The aim is to find the biaxial strain in the (100) plane at which HfSnSe2S2 (P2/m) has a volume per atom of 23.6 Å³, within 0.1 Å³. Method: PBE+D3(BJ) in VASP. The available settings are -1.5, 0, +1.5 and +3 %, and no others can be run.

A run at -1.5 % yields 23.4 Å³.

0 % comes next, because stretching a crystal usually gives it more volume and the value so far is too low. It gives 23.6 Å³.

Close enough to the target. Search finished after two runs.